# Finding the strain along [0001] under uniaxial stress at which NbN (WC type) reaches a target density

To answer at which strain along [0001] under uniaxial stress the density of NbN (WC type) reaches 8.269 g/cm³ within 0.008 g/cm³, runs with PBEsol in GPAW 26.7.0 are carried out. Only the settings -1, 0, +1 and +2 % were available for the runs.

At 0 %, the first run yields 8.380 g/cm³. It is known that stretching a crystal usually lowers its density. With the present value too high, the next run therefore uses +2 %, which yields 8.272 g/cm³. Since this result is close enough to the target of 8.269 g/cm³, the search ends.